Out of 12 crystals that contain tungsten, which one has a mean nearest-neighbour distance of 2.6344 Å (within 0.0300 Å)? To find out, we calculated the mean nearest-neighbour distance for the candidates one after the other, using PET-OMat-S in UPET. We already have the mean atomic mass for all candidates. It is given in the following table.

\begin{tabular}{lrr}
\hline
candidate & structure & mean atomic mass (u) \\
\hline
NiW2 & I4/mmm & 142.1 \\
Tl2WCl6 & Fm-3m & 89.5 \\
TaW7 & P2/m & 183.5 \\
WMoAs2P2 & Cm & 81.9 \\
WSO2 & P4/mmm & 62.0 \\
Sr2NiWS6 & Fm-3m & 61.0 \\
WMoSi3Ge & P4mm & 72.8 \\
TiWN & Pmn2\_1 & 81.9 \\
W2Mo3 & Fmmm & 131.1 \\
Cr2WSi6 & C222 & 50.7 \\
Nb5V4W & P4/mmm & 85.2 \\
Rh3W & P6\_3/mmc & 123.1 \\
\hline
\end{tabular}

Previous results for crystals that contain tungsten suggest that the mean atomic mass and the mean nearest-neighbour distance tend to rise together: a higher mean atomic mass mostly means a larger mean nearest-neighbour distance. We let this guide our choice.

We started with W2Mo3, which gives 2.7401 Å. The result is too high. Rh3W, with a mean atomic mass of 123.1 u, is a candidate with a lower mean atomic mass, and it gives 2.6999 Å. Since this is too high, the next candidate should have a lower mean atomic mass. We chose Tl2WCl6 (89.5 u) and got 2.6506 Å. Since this is within the tolerance of the target, we can stop here.